# Selection among crystals that contain caesium by maximum zone-centre phonon frequency without LO shift

This entry searches 15 crystals that contain caesium for a maximum zone-centre phonon frequency without LO shift of 573.4 cm⁻¹. A deviation of 40.0 cm⁻¹ is accepted. Each candidate is calculated in turn with SevenNet-l3i5 in SevenNet.

The table below lists one value per candidate. That value is the bulk modulus, taken from earlier calculations.

| candidate | structure | bulk modulus (GPa) |
|---|---|---|
| Cs4NbPtF12 | P-3m1 | 10.7 |
| CsRbGa6 | Cm | 28.0 |
| Cs2HfI3Br3 | R3m | 7.5 |
| CsLiTa2O6 | Fm-3m | 184.6 |
| CsKSn2Br6 | P4/mmm | 19.4 |
| Cs2TaNbO6 | Pmm2 | 65.9 |
| CsRbGeF6 | P3m1 | 13.0 |
| CsAlSiO4 | P6_3 | 67.2 |
| CsB3C5 | Amm2 | 89.4 |
| Cs3K2AgSb2 | R-3m | 9.6 |
| Cs2HgPBr6 | P4/mmm | 24.4 |
| Cs2CuPBr6 | P4/mmm | 22.9 |
| CsHf2AlS5O | Amm2 | 60.6 |
| Cs2RbI3 | I4/mmm | 8.0 |
| CsRbClF | P4mm | 12.3 |

This search draws on earlier results for crystals that contain caesium. In those, the maximum zone-centre phonon frequency without LO shift was mostly higher when the bulk modulus was higher. The next candidate is chosen accordingly. The first candidate is CsLiTa2O6. Its maximum zone-centre phonon frequency without LO shift comes out as 846.8 cm⁻¹. The target is lower. Hence CsB3C5 is tried, whose bulk modulus is lower at 89.4 GPa. Its value is 1349.2 cm⁻¹. The result for CsB3C5 moved away from the target. This runs against the rule of thumb. So the bulk modulus is not all that counts. The search goes on. Since we are above the target, we choose a crystal with a lower bulk modulus. Cs2HfI3Br3, at 7.5 GPa, gives 190.0 cm⁻¹. If the last two results are joined by a straight line, the target corresponds to a bulk modulus of roughly 34.6 GPa. Among those not yet calculated, CsRbGa6 (28.0 GPa) is nearest, and the result is 193.1 cm⁻¹. A result that is too low calls for a higher bulk modulus. The candidate CsAlSiO4 has 67.2 GPa. It yields 1050.2 cm⁻¹. The linear estimate from the last two results is a bulk modulus of roughly 45.4 GPa. CsHf2AlS5O, with 60.6 GPa, is the closest of those left, and its result is 576.6 cm⁻¹. This result meets the target of 573.4 cm⁻¹. The search ends with this crystal.